Selecting from crystals that contain titanium by their formation energies

Which of 11 crystals that contain titanium has a formation energy of -2.94 eV/atom, within 0.10 eV/atom? To answer this, PBEsol calculations are run in GPAW 26.7.0 on one candidate after another. The following table collects the mean nearest-neighbour distance of every candidate, taken from earlier calculations.

```
candidate   structure  mean nearest-neighbour distance (Å)
Hf3TiB4          Cmmm                                2.332
HfTi2VO8         Cmm2                                1.947
Ti3Ta2Al11       P4mm                                2.751
Mg2ZrTiO6       Fm-3m                                2.097
CaTiSb2S6          R3                                2.507
CaTiO3         I4/mcm                                2.038
TiNbSi2          Pmm2                                2.589
ScTi3N4         Pm-3m                                2.134
TiV3Rh12        Im-3m                                2.655
HfTi2GeO8        Pmmm                                1.951
Ti2Nb3Si3    P6_3/mcm                                2.584
```

For crystals that contain titanium, it is known from earlier results that the mean nearest-neighbour distance and the formation energy mostly rise together: those with a larger mean nearest-neighbour distance tend to have a higher formation energy. This served as a guide in choosing.

For Ti3Ta2Al11, the first candidate, the formation energy is -0.36 eV/atom. The value exceeds the target, and the search therefore moves to a smaller mean nearest-neighbour distance. For Mg2ZrTiO6, with a mean nearest-neighbour distance of 2.097 Å, the result is -2.57 eV/atom. A linear estimate from the two most recent results places the target near a mean nearest-neighbour distance of 1.988 Å. Among the crystals left, HfTi2GeO8, with 1.951 Å, is closest and yields -2.80 eV/atom. As this is above the target, the next candidate is HfTi2VO8, whose mean nearest-neighbour distance of 1.947 Å is smaller. Its calculation yields -2.96 eV/atom. Since this lies within the tolerance, the crystal in question is the one sought, and the search stops after four runs.